For Ga3In3As2N4 (P3m1), the biaxial strain in the (10-10) plane is varied until the in-plane stress reaches −1.67 GPa within 0.20 GPa, with each run calculated by PET-OMAD-S in UPET. The choice is limited to -1, -0.5, +0.5 and +1 %, because runs were possible only at these settings.

The search begins at −0.5 %, and the result there is −0.85 GPa. Up to this point the value was too high. It is known that more stretching needs more tensile stress, so the search moved to −1 % and obtained −1.70 GPa. This is within the tolerance, so the search ended after two runs.